The task is to find the strain along [0001] under uniaxial stress at which the transverse strain of Si9Ge5 (R3m) reaches −0.11 %, within 0.02 %. Each run is a PBE calculation in VASP 6.6.1. Runs are available only at the following settings: -1.5, -0.75, +0.75 and +1.5 %.

The search starts at −1.5 %, where the result is 0.24 %.

+0.75 % is chosen next because the value is too high and a crystal that is stretched in one direction usually shrinks across it. The calculation returns −0.11 %. With this result inside the tolerance, the workflow finishes after two runs.